The search concerned 11 crystals that contain selenium. A band gap of 1.22 eV, with a tolerance of 0.08 eV, was to be found, and the candidates were calculated one at a time at the evGW0@r2SCAN level with VASP 6.6.1. The crystal structures had been relaxed beforehand with r2SCAN. The mean atomic mass was available for every candidate in advance and is tabulated below.

```
candidate    structure  mean atomic mass (u)
NaGaHg2Se3S         Cm                 95.36
MgZn3Se4          P3m1                 67.04
BeCdSe2          P-4m2                 69.84
Mg2TeSe         P4/mmm                 63.80
Mg4Te3Se         Pm-3m                 69.87
PtSnSe4           Imma                104.95
ZnAu2SnSe3S         Cm                105.88
AlCuSe2          I-42d                 62.12
Zn2CdSeS2         P3m1                 64.38
In2TeSe           Fmmm                109.05
Cu2HgSiSe3S         Cm                 78.09
```

For crystals that contain selenium, it was found earlier that the band gap is mostly smaller where the mean atomic mass is higher. This trend is used in selecting candidates.

For In2TeSe, calculated first, the result was 0.62 eV. Since the last result was too low, a candidate with a lower mean atomic mass was taken. For NaGaHg2Se3S (95.36 u), 1.24 eV was obtained. This crystal is therefore the one that was sought, and the search is ended.